Among 14 crystals with the zinc-blende structure, the aim is one with a band gap of 1.34 eV, give or take 0.20 eV. The band gap is calculated with HSEsol in VASP for one candidate after another. Structural relaxation was done beforehand, with PBEsol. The mean atomic mass of every candidate is already known and is listed below.

```
candidate  mean atomic mass (u)
HgTe                        164
MgO                          20
AlN                          20
ScN                          29
ZnS                          49
InN                          64
InP                          73
SiC                          20
BiAs                        142
CdS                          72
AlSb                         74
TaAs                        128
BP                           21
HgS                         116
```

A useful pattern holds for crystals with the zinc-blende structure in earlier results: a higher mean atomic mass mostly comes with a smaller band gap. The first candidate is CdS, and its band gap comes out as 2.04 eV. Too high, then. Next is InP, whose mean atomic mass of 73 u is higher, and it yields 1.36 eV. This is the crystal the search was looking for, found after two runs.